A search over strain along [11-20] under uniaxial stress for a chosen volume per atom of HfSe2 (CdI2 type)

Calculations with r2SCAN+rVV10 in VASP were used to determine at which strain along [11-20] under uniaxial stress the volume per atom of HfSe2 (CdI2 type) came to 25.11 Å³, within 0.01 Å³. Runs were possible at -1.5, -1, -0.5 and 0 % and at no intermediate or further settings.

At 0 %, the first run gave 25.20 Å³. The value so far was too high. Since stretching a crystal usually gives it more volume, the next run used -0.5 %, which gave 25.12 Å³. The search was therefore finished, having reached 25.11 Å³ within the tolerance.